# Locating a wanted mean nearest-neighbour distance among crystals that contain oxygen

Here the question is which of 10 crystals that contain oxygen reaches a mean nearest-neighbour distance of 2.19 Å, within 0.01 Å. We answer it by calculating one candidate after another with MACE-MPA-0 in MACE.

The following table gives the known mean atomic mass of all candidates.

```
candidate    structure  mean atomic mass (u)
La5YO9              Cm                    62
La2Zr2O7         Fd-3m                    52
LuScAl2O6         P3m1                    37
ZrHfNb2O8         Pmm2                    49
ZrHf3O8           C222                    63
LiGaO2             R3m                    27
AlGa2InO6           Cm                    38
Cs2Na2Sb2O5         Cm                    58
MgZrO3             R3c                    33
Hf3NbO8           P2/m                    63
```

Among crystals that contain oxygen, a higher mean atomic mass mostly goes with a larger mean nearest-neighbour distance, as earlier results show. The search uses this to pick candidates.

The first candidate is ZrHfNb2O8, and its mean nearest-neighbour distance is 2.06 Å. That is too low, so the next candidate has a higher mean atomic mass: La5YO9, at 62 u. It gives 2.38 Å. A straight line through the last two results puts the target at a mean atomic mass of about 54 u. Of the candidates left, La2Zr2O7 comes nearest with 52 u, and it gives 2.19 Å. This crystal fits the target of 2.19 Å, and the search concludes after three runs in total.